Here is how I searched 10 crystals of space group P3m1 that contain sulfur for a refractive index of 2.49, within 0.02. The runs used r2SCAN in the unnamed plane-wave code, one candidate at a time.

Here is the minimum direct gap of each candidate from earlier calculations.

| candidate | minimum direct gap (eV) |
|---|---|
| Zn2BeSe2S | 2.5 |
| Zn2CdSe2S | 1.7 |
| AlAgS2 | 2.4 |
| ZnS | 2.7 |
| Zn3PbS4 | 1.5 |
| Zn7CdS8 | 2.2 |
| CdS | 1.6 |
| MgCdS2 | 2.5 |
| Mg8Se3S5 | 3.4 |
| AgGaS2 | 1.5 |

For crystals of space group P3m1 that contain sulfur, earlier results show a clear trend. A larger minimum direct gap usually means a lower refractive index. So I picked candidates with that in mind.

I started with MgCdS2, which gave 2.12.

The value was too low, so the next candidate needed a smaller minimum direct gap. CdS has 1.6 eV. Its result was 2.34.

Too low. Next was Zn3PbS4, with a smaller minimum direct gap of 1.5 eV. The result was 2.50.

That matches 2.49 within the tolerance. This is the one. It took three runs.